**Selecting among crystals of space group C2 that contain sulfur by band gap**

Which of 10 crystals of space group C2 that contain sulfur reaches a band gap of 1.10 eV, to within 0.10 eV? Candidates are calculated in turn with PBEsol in VASP. The following table collects the mean nearest-neighbour distance of each candidate from earlier calculations.

```
candidate      mean nearest-neighbour distance (Å)
Sn4Pb6Te6Se3S                               3.0404
Na3Al2AgB2S8                                2.1587
In2Ag2TeS3                                  2.5278
SiGeSn2Se4S4                                2.2692
ZrSeS                                       2.5888
SiGeS2O2                                    1.8561
Li2Ga2SeS3                                  2.3276
Zn6Te2Se3S                                  2.4243
Al2Ag2Se3S                                  2.3730
Ga3In5S8                                    2.5187
```

Earlier results for crystals of space group C2 that contain sulfur show that those with a larger mean nearest-neighbour distance mostly have a smaller band gap, and this guides the choice of candidates.

1. For ZrSeS, the first candidate, the result is 0.00 eV.
2. The next candidate, SiGeSn2Se4S4, has a smaller mean nearest-neighbour distance of 2.2692 Å, chosen because the last result was too low. Its result is 1.57 eV.
3. The last two results, taken along a straight line, suggest a mean nearest-neighbour distance of roughly 2.3649 Å. Among the candidates left, Al2Ag2Se3S with 2.3730 Å is the closest match and gives 1.29 eV.
4. A linear estimate from the last two results places the target near a mean nearest-neighbour distance of 2.4434 Å. The closest remaining candidate is Zn6Te2Se3S (2.4243 Å), which yields 1.11 eV.

This is the crystal sought, and the search ends.